The aim is to find, among 9 crystals of space group P6_3/mmc that contain arsenic, a crystal whose linear thermal expansion coefficient at 300 K is 40 ×10⁻⁶/K within 1 ×10⁻⁶/K. We use PET-OMAD-S in UPET 0.3.1 and calculate one candidate at a time. For each candidate the Debye temperature is already known from earlier calculations:

| candidate | elastic Debye temperature (K) |
|---|---|
| KHgAs | 183.4 |
| K3As | 173.3 |
| BaAuAs | 212.1 |
| Nb2AsC | 523.2 |
| Na3As | 272.3 |
| BaAgAs | 232.7 |
| Li3As | 450.4 |
| Nb2BAs | 515.8 |
| BaLiAs | 262.7 |

The choice is guided by a trend seen in earlier results for crystals of space group P6_3/mmc that contain arsenic: a higher Debye temperature mostly means a smaller linear thermal expansion coefficient at 300 K.

We start with Na3As, which gives 24 ×10⁻⁶/K. The result is below the target. Next is K3As, with a lower Debye temperature of 173.3 K, which gives 40 ×10⁻⁶/K. So this is the crystal that matches the target of 40 ×10⁻⁶/K, and the search ends.